# Finding the biaxial strain in the (111) plane at which SiSn (zinc blende) reaches a wanted mean nearest-neighbour distance

At which biaxial strain in the (111) plane does the mean nearest-neighbour distance of SiSn (zinc blende) reach 2.6229 Å, within 0.0008 Å? We answer this with rMS-RPBEl calculations in VASP. Runs can be performed at -0.75, 0, +0.75 and +1.5 %, but not at any intermediate setting.

Our first run is at 0 % and gives 2.6193 Å. Because stretching a crystal usually moves its atoms apart, a value that is too low points toward +1.5 %. That run gives 2.6229 Å. With 2.6229 Å at +1.5 %, the target of 2.6229 Å is reached. In all, two runs were needed.